Target: a phonon-limited hole mobility at 300 K normal to the strained plane of 26.2 cm²/(V s), within 0.4 cm²/(V s), for YGaN2 (P-4m2). Setting varied: biaxial strain in the (110) plane. Method: PBEsol in Quantum ESPRESSO 7.5. The mobility also draws on other calculations: HSE06 bands from VASP, and GGA electron–phonon couplings from Quantum ESPRESSO. No setting other than -0.75, 0, +0.75 and +1.5 % can be run.

Run one, at 0 %: 29.1 cm²/(V s). Above the target, and with one run the way to go is unclear. The run at +1.5 % gives 22.8 cm²/(V s). Drawing a straight line through the last two points puts the target near +0.69 %. At +0.75 %, the nearest available setting, the value is 26.4 cm²/(V s). This matches the target within the tolerance. The search ends here, after three runs.